### A target elastic constant C33 among crystals that contain aluminium

This search looks for a crystal with an elastic constant C33 of 91.41 GPa, within 10.00 GPa, among 11 crystals that contain aluminium. The elastic constant C33 is calculated with PET-OMAD-S in UPET 0.3.1, one candidate at a time.

The following table lists the formation energy of each candidate. These values come from earlier calculations.

```
candidate,formation energy (eV/atom)
HfAlTlBi2 (P-4m2),0.14
AlGaIn2As4 (P3m1),-0.26
AlIn4Sb3As2 (R3m),-0.12
AlAg8 (I4/mmm),-0.04
Al2In2Sb3P (R3m),-0.11
Al3In3P2N4 (P3m1),-0.36
Al2CS (P3m1),-0.45
YSc2AlN4 (R3m),-1.75
YAlGaN3 (P3m1),-0.97
ScAl2InN4 (I-4),-1.14
HgAl2Se4 (I-4),-0.67
```

The choice of candidates is guided by earlier results for crystals that contain aluminium. In these, the elastic constant C33 is mostly lower when the formation energy is higher.

Al2CS is calculated first. It gives 169.23 GPa. The result lies above the target. The search moves to a higher formation energy. The next candidate is Al2In2Sb3P, with −0.11 eV/atom. It yields 98.28 GPa. The target of 91.41 GPa is met by this crystal. The search stops after two runs.